**Finding the share of Pt replaced by Pd that gives SrPt5 (P6/mmm) a chosen density of states near the Fermi level**

The aim here is to find the share of Pt replaced by Pd at which the density of states near the Fermi level of SrPt5 (P6/mmm) reaches 0.72 states/eV per atom, to within 0.01 states/eV per atom. This was done with calculations using r2SCAN+rVV10 in VASP 6.6.1. Before these calculations, the structures were relaxed using a different method, PBEsol. For this part of the report, the only settings that could be modelled were 0, 20, 60, 80 and 100 %.

The search began with a run at 60 %, giving 0.70 states/eV per atom. This is too low, and one run does not show which way to go, so a second run was made at 20 %. It gives 0.62 states/eV per atom.

This moved away from the target, so I went in the opposite direction to 80 %, which gives 0.75 states/eV per atom. None of the available settings met the tolerance. The target, 0.72 states/eV per atom, lies between the results for 60 % and 80 %, two neighbouring settings, and 60 % comes closest with 0.70 states/eV per atom. Drawing a straight line between the two results gives an estimate of about 68 % for the target.

A summary of each run, in the sequence in which they were made, is given in the table below.

```
share replaced (%)  DOS within 0.4 eV of the Fermi level (states/eV per atom)
60                                                                       0.70
20                                                                       0.62
80                                                                       0.75
```